## Screening of crystals of three elements for a set minimum direct gap

Among 11 crystals of three elements, a crystal with a minimum direct gap of 1.01 eV, within 0.10 eV, is sought. Each minimum direct gap comes from an r2SCAN+SOC calculation in VASP, done one candidate after another. r2SCAN was used beforehand to relax the crystal structures. The mean atomic mass of each candidate is already known and is listed below.

| candidate | structure | mean atomic mass (u) |
|---|---|---|
| BaCeO3 | cubic perovskite | 65 |
| Sc3InN4 | P4/mmm | 38 |
| AlGaO3 | R3c | 29 |
| MgZrN2 | P3m1 | 36 |
| MgMoN2 | P6_3/mmc | 37 |
| CsLi3S2 | P-3m1 | 36 |
| K3AuGe4 | Pmmn | 76 |
| TiFe2Si | Heusler | 47 |
| SrSnO3 | cubic perovskite | 51 |
| Rb3AuGe4 | Pmmn | 93 |
| SiGe2Sn | P-4m2 | 73 |

Guiding the choice here is a trend from earlier results for crystals of three elements, in which a higher mean atomic mass mostly comes with a smaller minimum direct gap.

First, SrSnO3 is calculated, giving 2.91 eV. K3AuGe4 follows, as its mean atomic mass of 76 u is higher and the last result was too high. The result is 1.01 eV. That value lies within the tolerance, and the search among crystals ends here after two runs.